The target is a defect formation energy of 4.69 eV, within 0.20 eV, among 13 point defects in crystals that contain nitrogen. Each candidate is calculated in turn with PET-OMat-S, using UPET 0.3.1. From earlier calculations, the outward shift of the neighbours of every candidate is already known:

| candidate | crystal structure | defect | mean outward shift of neighbours (Å) |
|---|---|---|---|
| Sc3Ga2N5 | C2/m | Ga vacancy, cell of 29 atoms | 0.16 |
| Al2GaN3 | Cmc2_1 | N-on-Ga antisite, cell of 24 atoms | 0.03 |
| Fe8CN | Fm-3m | N vacancy, cell of 39 atoms | -0.05 |
| Ti3TaN4 | P-3m1 | Ta-on-Ti antisite (site 2 of 2), cell of 32 atoms | 0.02 |
| ZrHfN2 | I4_1/amd | Zr vacancy, cell of 31 atoms | 0.05 |
| Zr2HfN3 | P2/m | Hf vacancy, cell of 23 atoms | 0.12 |
| Al3InN4 | P3m1 | In vacancy (site 2 of 2), cell of 47 atoms | 0.08 |
| Si2GeN4 | Cc | N vacancy (site 4 of 4), cell of 27 atoms | -0.04 |
| SiGeSnN4 | Cm | Ge vacancy (6-fold site), cell of 27 atoms | 0.10 |
| AlGa2N3 | Imm2 | Al vacancy, cell of 29 atoms | 0.23 |
| ZrHf7CN7 | Cm | N vacancy (site 5 of 7), cell of 31 atoms | 0.03 |
| TaNbCN | R3m | Nb vacancy, cell of 27 atoms | 0.03 |
| TiTaCN | P4/mmm | Ta vacancy, cell of 31 atoms | 0.00 |

Earlier results for point defects in crystals that contain nitrogen show that those with a larger outward shift of the neighbours mostly have a higher defect formation energy. This guides the choice among the candidates. The Ta-on-Ti antisite in Ti3TaN4 comes first. Its defect formation energy is 1.08 eV. With the result too low, the Hf vacancy in Zr2HfN3 is chosen for its larger outward shift of the neighbours of 0.12 Å. It returns 2.57 eV. Since the result falls short of the target, the Ga vacancy in Sc3Ga2N5 follows, its outward shift of the neighbours being larger at 0.16 Å. The result is 4.57 eV. Here the crystal that was looked for is found, and no further candidates are needed.